The question here is which of 8 crystals of three elements has a volume per atom of 15.31 Å³, within 1.00 Å³. The volume per atom is calculated with LAK in VASP 6.6.1, for one candidate at a time.

For guidance we have the mean atomic mass of each candidate, which is known in advance and given in the following table.

<table>
<tr><th>candidate</th><th>mean atomic mass (u)</th></tr>
<tr><td>GaAlN2 (P-6m2)</td><td>31.2</td></tr>
<tr><td>In2SbP (R3m)</td><td>95.6</td></tr>
<tr><td>GdScO3 (P3m1)</td><td>50.0</td></tr>
<tr><td>CsPbI3 (cubic perovskite)</td><td>144.2</td></tr>
<tr><td>Ba4Se3S (Pm-3m)</td><td>102.3</td></tr>
<tr><td>Al2CoRu (P4/mmm)</td><td>53.5</td></tr>
<tr><td>YInN2 (P4/mmm)</td><td>57.9</td></tr>
<tr><td>Al6AsN5 (P31m)</td><td>25.6</td></tr>
</table>

Previous calculations on crystals of three elements indicate that the volume per atom is mostly larger where the mean atomic mass is higher. This relation, limited to crystals of three elements, is used to choose the next candidate.

Taking GaAlN2 as the first candidate, we obtain a volume per atom of 10.65 Å³. As the last result is too low, we move to GdScO3, whose mean atomic mass is higher at 50.0 u, and obtain 13.08 Å³. Taking the last two results as lying on a straight line, one expects the target near a mean atomic mass of 67.3 u. We therefore calculate YInN2, whose mean atomic mass of 57.9 u is the closest left, and obtain 14.15 Å³. Since the result falls short of the target, we turn to a higher mean atomic mass and take In2SbP, with 95.6 u, which gives 31.84 Å³. With the value of 14.15 Å³ for YInN2 as the nearest result, the search has reached its end. What has been computed so far, read together with the rule that shaped the search, requires a mean atomic mass between 57.9 u and 95.6 u. Among the candidates still untried, none has a mean atomic mass in that range.